We looked for the share of Zr replaced by Al that brings the mean nearest-neighbour distance of ZrRu (CsCl type) to 2.61 Å (tolerance 0.01 Å), calculating with PBE in SIESTA. Only 0, 33.3, 66.7 and 100 % can be used as settings for the runs.

The first run, at 33.3 %, gives 2.70 Å. Too high, but a single run gives no direction, so we added a run at 0 %. It gives 2.84 Å. A straight line through the last two runs reaches the target at about 55 %. The nearest available setting is 66.7 %, which gives 2.63 Å. The result moved towards the target without reaching it. Going further, to 100 %, gives 2.61 Å. That is close enough: 2.61 Å at 100 %, against a target of 2.61 Å.

Every run mentioned above appears in the table that follows, listed in order of calculation.

| share replaced (%) | mean nearest-neighbour distance (Å) |
|---|---|
| 33.3 | 2.70 |
| 0 | 2.84 |
| 66.7 | 2.63 |
| 100 | 2.61 |